## Determination of the pressure at which ZnF2 (rutile) attains a given minimum direct gap

The minimum direct gap of ZnF2 (rutile) is to be brought to 3.49 eV, with a tolerance of 0.01 eV, by varying the pressure. All values are obtained from PBEsol calculations in Quantum ESPRESSO. It is assumed that runs are possible at 0, 4, 8 and 16 GPa and at no other settings.

The first run, at 4 GPa, gives 3.46 eV.

A value below the target is obtained, and a second point is needed to see the trend. At 16 GPa, the result is 3.56 eV.

From a linear estimate based on the last two results, the target should be reached near 7.6 GPa. The run is therefore made at 8 GPa, the closest setting available, and 3.49 eV is obtained.

This value is accepted, as it lies within the tolerance of the target.

For reference, every run is summarized below in the order of execution.

<table>
<tr><th>pressure (GPa)</th><th>minimum direct gap (eV)</th></tr>
<tr><td>4</td><td>3.46</td></tr>
<tr><td>16</td><td>3.56</td></tr>
<tr><td>8</td><td>3.49</td></tr>
</table>